The question addressed was at which strain along [010] under uniaxial stress the minimum direct gap of SiGeN2O (P2_1) attains 3.837 eV, within 0.010 eV. It was answered by PBEsol calculations performed with VASP 6.6.1. The accessible settings are restricted to -2, -1, 0, +1 and +2 %, and no runs are possible at any other value.

The search was started at 0 %. The result was 3.815 eV. The first value lies below the target. To establish which way to proceed, a second run was carried out at +2 %. The result was 3.676 eV. Since the change moved the result away from the target, the setting was taken to the other side, to -1 %. It yielded 3.866 eV. No setting is found that meets the tolerance. The results for the neighbouring settings -1 % and 0 % enclose the target of 3.837 eV without reaching it closely enough. The best result, 3.815 eV, is recorded for 0 %. Linear interpolation gives about -0.4 % as the point where the target would be met.